We calculate the band gap of 11 crystals that contain germanium one by one with WC in ABINIT until one reaches 3.447 eV within 0.100 eV. A relaxation with PBEsol provides the crystal structures for these calculations. The table below lists the mean atomic mass of each candidate, which is already known.

| candidate | structure | mean atomic mass (u) |
|---|---|---|
| CsRbGeI3Br3 | C2 | 101.3 |
| Si5Ge3PbC3 | P3m1 | 50.1 |
| ZnGeBi2O6 | R3 | 65.2 |
| ScTaGeO | P-6m2 | 78.6 |
| HfSi2GeO8 | Imm2 | 36.3 |
| SiGe2S6 | C2 | 40.6 |
| CsGeI2Br | Cm | 107.8 |
| TlGeI2Br | Cm | 122.1 |
| Rb2GeF6 | P-3m1 | 39.7 |
| GeO2 | P3_221 | 34.9 |
| NiAuPdGe | P3m1 | 108.7 |

The choice follows a trend from earlier results for crystals that contain germanium: where the mean atomic mass is higher, the band gap is mostly smaller.

The first candidate is TlGeI2Br, and its band gap comes out at 0.808 eV. Too low. We therefore turn to ZnGeBi2O6, whose mean atomic mass is lower at 65.2 u, and obtain 3.016 eV. The linear estimate through the last two points is a mean atomic mass of 54.1 u. The nearest candidate still open is Si5Ge3PbC3, with 50.1 u. The result is 0.000 eV. The result for Si5Ge3PbC3 moves away from the target, against the rule of thumb, so mean atomic mass does not decide everything. We continue the search. We are below the target and move to a lower mean atomic mass: GeO2, at 34.9 u, yields 3.393 eV. This crystal is the one the search looks for, so it ends here.